Reaching a set volume per atom in AlWO4 (Cmmm) by varying the strain along [010] under uniaxial stress

Which strain along [010] under uniaxial stress puts the volume per atom of AlWO4 (Cmmm) at 9.998 Å³, within 0.009 Å³? Calculations with PBEsol in the unnamed code settle it. Runs are only available at -1.5, -0.75, 0, +0.75 and +1.5 %.

At 0 % the result is 9.909 Å³. Since stretching a crystal usually gives it more volume and the value so far is too low, +1.5 % is the next setting to try. It gives 10.002 Å³. Close enough to 9.998 Å³, so that ends the search after two runs. Between the runs, exactly 9.998 Å³ corresponds to about +1.435 % by interpolation.